Our target is a surface energy of 0.27 J/m², with a tolerance of 0.05 J/m², somewhere among 14 films that contain tin. We calculate the candidates one by one with PET-OMat-S in UPET. Earlier calculations have already provided the mean nearest-neighbour distance of these candidates. They are listed here.

| candidate | crystal structure | film | mean nearest-neighbour distance (Å) |
|---|---|---|---|
| ZrCuSn2(100) | P4/nmm | 8.3 Å | 2.760 |
| SnSiO4(010) | Cmmm | 6.4 Å | 1.862 |
| Mg2AgSn2(001) | I4_1/amd | 10.5 Å | 2.861 |
| TiCo2Sn(110) | Heusler | 4.2 Å | 2.371 |
| GeSn4Te5(100) | I4 | 9.8 Å | 2.932 |
| Ag3Sn(100) | Pmmn | 9.8 Å | 2.979 |
| NiAuSn2(11-20) | P-3m1 | 6.3 Å | 2.605 |
| Na6ZnSn2(010) | C2/m | 8.1 Å | 2.951 |
| Ca2GeSn(010) | Amm2 | 4.7 Å | 2.831 |
| InSn(010) | C2/m | 11.3 Å | 3.050 |
| SnSb(100) | P4/mmm | 9.3 Å | 3.021 |
| Nb2VSn(010) | Ama2 | 7.3 Å | 2.576 |
| ZrCo2Sn(110) | Heusler | 8.8 Å | 2.595 |
| Ni3Sn(0001) | P6_3/mmc | 6.3 Å | 2.559 |

In earlier results for films that contain tin, the surface energy has mostly been lower where the mean nearest-neighbour distance is larger, so the mean nearest-neighbour distance serves as a guide for picking candidates.

The first candidate is Mg2AgSn2(001), and its surface energy comes out as 0.55 J/m².

Since the value is too high, we pick SnSb(100), whose mean nearest-neighbour distance is larger at 3.021 Å. The calculation gives 0.26 J/m².

This crystal therefore meets the target of 0.27 J/m², and the search is complete after two runs.